### A search among crystals of four elements for a chosen band gap

In this section, 12 crystals of four elements were searched for one with a band gap of 1.954 eV to within 0.100 eV. The runs were made one after another with LDA in CP2K. Relaxation of the crystal structures had been carried out earlier, with r2SCAN.

The values of the mean atomic mass, known in advance for each candidate, are collected below.

| candidate | structure | mean atomic mass (u) |
|---|---|---|
| NaLaTi2O6 | P4/mmm | 35.4 |
| CdPbTeSe | R3m | 131.5 |
| GeBiSbTe4 | C2/m | 130.5 |
| Na3CaYS4 | P-43m | 36.2 |
| MgSc4ZnO8 | F-43m | 28.4 |
| Si3Ge2SnC2 | Pmm2 | 46.5 |
| In2CdGeO6 | P-6m2 | 51.1 |
| ScGe3H3O6 | R3m | 27.8 |
| ScAl2B5N8 | Cm | 16.6 |
| LaGe2BiO6 | R-3m | 58.9 |
| LaSc3Bi2O9 | Cm | 55.7 |
| MgZn2CdO4 | Pm | 41.4 |

Among crystals of four elements, a higher mean atomic mass had mostly gone with a smaller band gap in earlier results. The choice of candidates followed this trend.

For MgZn2CdO4, the first candidate, the band gap was 0.615 eV. This was too low, so a crystal with a lower mean atomic mass was taken next: ScAl2B5N8, whose mean atomic mass was 16.6 u. It gave 2.237 eV. A straight line through the two most recent results met the target at a mean atomic mass of about 20.9 u. Since ScGe3H3O6 came nearest with 27.8 u, it was taken next and gave 1.909 eV. With this, the crystal in question had been found, and the search concluded.